The search covers 13 crystals that contain mercury, with the aim of finding a transverse speed of sound of 0.715 km/s (tolerance 0.020 km/s). Candidates were calculated one after another with PET-OMAD-S in UPET. The candidates and their mean nearest-neighbour distances, as obtained in earlier calculations, are as follows.

```
candidate        structure  mean nearest-neighbour distance (Å)
HgS            zinc blende                                2.543
ZnCd2HgTe4           P-4m2                                2.752
HgTe             NiAs type                                3.026
Zn2CdHgP2BrCl           Cm                                2.404
In2HgTe4             I-42m                                2.818
ZnCd2Hg2S5              Cm                                2.447
MgZn3Hg2Se6             Cm                                2.495
Hg3SeS2               Imm2                                2.559
ZnCd2HgSe2S2           R3m                                2.479
Hg2SeS                  Cm                                2.572
HgSnTeSe               R3m                                2.941
Zn3HgTeSe2S             Pm                                2.454
MgZnHgTe3             P3m1                                2.720
```

Within crystals that contain mercury, earlier results link a larger mean nearest-neighbour distance to a lower transverse speed of sound in most cases. The candidates were chosen on this basis. For MgZnHgTe3, the first candidate, the calculated transverse speed of sound is 1.504 km/s. Since the value exceeds the target, HgTe was taken next because of its larger mean nearest-neighbour distance of 3.026 Å. The result is 0.729 km/s. This crystal meets the criterion, and the search stops here.